The question is which of 9 point defects in crystals that contain ruthenium has a substitution energy of 0.39 eV, to within 0.06 eV. The substitution energy is calculated for one candidate at a time with Quantum ESPRESSO at the PBE level. For each candidate the change in volume per atom has been computed before, and the results are set out here.

```
candidate  crystal structure                      defect  change in volume (%)
Al4RuMo                 Cmmm  Pb-doped, cell of 36 atoms                   2.1
AlRu2Mo              Heusler  In-doped, cell of 32 atoms                   1.4
Ru4Si3Ge                  R3  Co-doped, cell of 32 atoms                  -0.8
Ru3Re               P6_3/mmc  Mo-doped, cell of 24 atoms                   0.2
AlCuRu          half-Heusler  Sn-doped, cell of 24 atoms                   1.7
RuTe2                   Pa-3  Bi-doped, cell of 24 atoms                   0.7
Al2Ru                 I4/mmm  Cu-doped, cell of 27 atoms                   0.3
RuSi               CsCl type  Ga-doped, cell of 32 atoms                   0.3
IrRu                    R-3m  In-doped, cell of 32 atoms                   1.2
```

In earlier results for point defects in crystals that contain ruthenium, the changes in volume per atom and substitution energies have mostly risen together, a larger change in volume per atom usually meaning a higher substitution energy. The selection follows this pattern. Starting with In-doped IrRu, one obtains a substitution energy of 1.06 eV. The next candidate, Cu-doped Al2Ru, has a smaller change in volume per atom, namely 0.3 %, since the last result was too high. Its value is 1.81 eV. The result for Cu-doped Al2Ru has moved away from the target, contrary to the rule of thumb, so the change in volume per atom is evidently not all that matters. The search continues nonetheless. To lower the result, a candidate with a smaller change in volume per atom is needed, and Co-doped Ru4Si3Ge (-0.8 %) is calculated next, giving 0.44 eV. This is the crystal that was sought, and the search ends after three runs.